The question here is at which pressure the density of GaN5O14 (I-4) reaches 2.63 g/cm³, within 0.02 g/cm³. We answer it with rev-vdW-DF2 calculations in VASP 6.6.1. We were able to run the calculations at 0, 1.5, 3 and 4.5 GPa, and at no other settings.

A first calculation at 0 GPa gives a value of 2.42 g/cm³. With the value too low, the choice of the next setting follows from the fact that pressure raises the density. Accordingly, 1.5 GPa is tried next, and it yields 2.63 g/cm³. This is within the tolerance of the target, so the search ends here.